**Finding the share of Pd replaced by Pt at which Pd (fcc) reaches a target density**

Here the share of Pd replaced by Pt is varied until the calculated density of Pd (fcc) lies within 0.500 g/cm³ of 14.825 g/cm³. All runs use PBEsol in Quantum ESPRESSO. No runs can be made between the listed settings, which are 0, 25, 50, 75 and 100 %.

A first calculation at 50 % yields 16.987 g/cm³. Because the result is too high and one run cannot tell which way to go, 75 % is tried as a second setting, giving 19.339 g/cm³. The linear estimate from the last two runs is about 27 %. Taking the nearest available setting, 25 %, the calculation gives 14.576 g/cm³. This meets the target within the allowed tolerance, and the search ends with three runs in total.